At which biaxial strain in the (001) plane does the strain normal to the plane of TiNbVO6 (Cm) reach -3.73 %, within 0.40 %? Calculations with MACE-MPA-0 in MACE 0.3.16 answer this. The settings open to calculation are -3, -1.5, +1.5 and +3 %, and no others.

A first run at -3 % yields 3.73 %. So far the result is too high, and because a crystal that is stretched in a plane usually gets thinner across it, the search moves to +1.5 %: -2.06 %. By a straight line through the last two runs, the target lies near +2.8 %. At +3 %, the nearest available setting, the result is -3.87 %. That is close enough to the target, so the search stops here.